The goal is an effective electron mass of 1.85 mₑ for Zr2Si2SO7 (Cm), with a tolerance of 0.08 mₑ. We vary the share of Zr replaced by Sn and calculate each case with r2SCAN in GPAW. The available settings are limited to 0, 25, 50, 75 and 100 %. Other settings cannot be computed.

The first run, at 25 %, gives 0.85 mₑ. This falls short of the target. A single run cannot tell us which way to move, so we add a run at 0 %. It gives 1.88 mₑ. The result lies within the tolerance, so no further runs are needed. For exactly 1.85 mₑ, interpolation between the runs suggests a setting of about 0.7 %.